**Which strain along [100] under uniaxial stress gives KMoS2 (P-1) the transverse strain I want**

At which strain along [100] under uniaxial stress does the transverse strain of KMoS2 (P-1) reach 0.26 %, within 0.05 %? I answered this with PBE calculations in SIESTA. I have -2, -1, +1 and +2 % to choose from when setting up runs, and nothing in between.

The first run, at +1 %, gives -0.23 %. The result so far is too low. Since a crystal that is stretched in one direction usually shrinks across it, I moved to -2 %, which gives 0.47 %. Drawing a straight line through the last two results puts the target near -1.1 %. So next is -1 %, giving 0.23 %. This meets the target of 0.26 % within the tolerance, and I stopped after three runs.